The task is to pick out, from 15 crystals that contain tin, one with an effective hole mass of 1.671 mₑ within 0.070 mₑ. The candidates are calculated singly with TPSS in VASP 6.6.1. For the geometry, we relied on structures relaxed earlier with PBEsol. From previous calculations we know the band gap for every candidate. Here they are:

| candidate | band gap (eV) |
|---|---|
| Si5GeSn3C9 (P31m) | 0.7 |
| Si2GeSnO8 (Cmm2) | 2.6 |
| HfSi2SnO8 (Pm) | 2.5 |
| Mg2SiSnN4 (I-4) | 2.1 |
| MgSnO2 (P2_1/m) | 1.8 |
| ZrHfSn2Pb4O12 (Amm2) | 2.4 |
| Zr2GeSnO8 (Cmm2) | 2.7 |
| Si2GeSnO8 (Pm) | 2.5 |
| Si4SnC5 (P3m1) | 0.9 |
| Ti3SnO8 (R-3) | 1.8 |
| ZrSnPb2O6 (I4mm) | 2.4 |
| Ge4SnTe5 (Cm) | 0.3 |
| Si2SnPbO8 (Pm) | 1.0 |
| Ti2GeSnO8 (Cmm2) | 1.8 |
| Si14GeSn (Amm2) | 0.4 |

For crystals that contain tin, past results suggest that a larger effective hole mass usually comes with a larger band gap. We pick candidates with that in mind.

We began with Zr2GeSnO8, whose effective hole mass comes out at 1.844 mₑ. The value is too high, so we went for HfSi2SnO8, which has a smaller band gap of 2.5 eV. It gives 1.670 mₑ. So this is the crystal we were looking for, and the search ends after two runs.